Which of the crystals of space group P4/mmm has the elastic constant C13 we want

We have 8 crystals of space group P4/mmm and want one whose elastic constant C13 is 159.70 GPa, give or take 6.00 GPa. We calculate the elastic constant C13 for one candidate after another with SevenNet-0 in SevenNet. We know the formation energy of every candidate from earlier calculations. The table shows them.

| candidate | formation energy (eV/atom) |
|---|---|
| Pb2TeSe | −0.484 |
| Mn2FeSnC | −0.055 |
| MnCoNi6 | 0.007 |
| CrNi2Mo | −0.048 |
| LuY2ClO4 | −3.280 |
| Mn2FePd9 | −0.163 |
| AlAuPd6 | −0.360 |
| Ca2SO | −2.316 |

Here the formation energy helps us. For crystals of space group P4/mmm, earlier results show that a higher formation energy mostly means a higher elastic constant C13, so we pick candidates accordingly.

We start with Pb2TeSe, and its elastic constant C13 comes out at 14.24 GPa.

That lands too low. We choose MnCoNi6, which has a higher formation energy of 0.007 eV/atom, and get 156.43 GPa.

This crystal meets 159.70 GPa, and we need to look no further.